### Finding the right pressure for a chosen density in Si5Ge (P3m1)

At which pressure does the density of Si5Ge (P3m1) reach 2.816 g/cm³, within 0.005 g/cm³? Calculations with PBE in Quantum ESPRESSO can answer this. Runs were possible at a fixed set of settings only. These were 0, 1, 2 and 3 GPa.

The search begins at 3 GPa, with a result of 2.913 g/cm³. The current value is too high. Here the physics helps, since pressure raises the density. The next setting is therefore 1 GPa. It gives 2.851 g/cm³. A linear estimate puts the target at roughly -0.1 GPa. We try 0 GPa, the nearest setting, and get 2.818 g/cm³. That is within the tolerance, and the search ends.

Below is a list of every run, from first to last.

| pressure (GPa) | density (g/cm³) |
|---|---|
| 3 | 2.913 |
| 1 | 2.851 |
| 0 | 2.818 |